We search among 15 crystals of three elements for one with a minimum direct gap of 3.384 eV. A difference of 0.200 eV is allowed. Each candidate is calculated in turn with r2SCAN in VASP.

The known values of the mean atomic mass are these:

| candidate | structure | mean atomic mass (u) |
|---|---|---|
| AlAsO4 | I-4 | 27.7 |
| YScN2 | P-3m1 | 40.5 |
| GaAuS2 | R-3m | 82.7 |
| ScTaO4 | I-4m2 | 48.3 |
| Al2Se2S | Cm | 48.8 |
| CdSn3S4 | R-3m | 74.6 |
| KSnAs | P6_3mc | 77.6 |
| Ga4CO4 | Cmc2_1 | 39.4 |
| MgSiO3 | Cmcm | 20.1 |
| SnPb3S4 | C2/m | 108.6 |
| Si3SnO8 | Cmmm | 27.6 |
| Mg3CdTe4 | P-43m | 87.0 |
| YScN2 | R-3m | 40.5 |
| AlGa2Sb3 | Pm | 88.6 |
| Pb4Te3Se | C2/m | 161.3 |

Earlier results for crystals of three elements show a pattern. Those with a higher mean atomic mass mostly have a smaller minimum direct gap. We use this to choose the next candidate.

The first candidate is AlAsO4. Its minimum direct gap comes out as 5.266 eV. Too high. We need a higher mean atomic mass, so we take KSnAs (77.6 u). It gives 0.701 eV. A linear estimate through the two most recent results gives a mean atomic mass of about 48.3 u. Of the candidates still available, ScTaO4 lies nearest at 48.3 u, and its result is 3.500 eV. So this is the crystal we were looking for.